Here it is shown how the thickness of a film with (001) faces can be found at which the minimum direct gap of CsGaS2 (C2/c) equals 3.679 eV to within 0.001 eV. Each run is a calculation with HSE06@PBE in GPAW 26.7.0. The crystal structures used here had been relaxed beforehand with a different method, PBE. Calculations can be run only at the following settings: 8.3, 11, 13.8 and 16.6 Å.

First, the calculation is run at 11 Å, giving 3.676 eV.

The result is too low, but with only one run it is not known which way the setting should be changed. A second run is therefore made at 13.8 Å, and 3.679 eV is obtained. The target is therefore met within the tolerance, and the search ends here after two runs.